Task: find the pressure at which the volume per atom of BaF2 (fluorite) reached 20.0 Å³, within 0.2 Å³. Calculations were run with PBEsol in the unnamed code. Runs were possible only at -2, 0, 3, 15 and 30 GPa.

The series began at 0 GPa, with a result of 19.3 Å³.

So far the result was too low. It is known that pressure lowers the volume per atom. On that basis -2 GPa was chosen next. It gave 19.9 Å³. That met the target within the tolerance. The search was closed after two runs.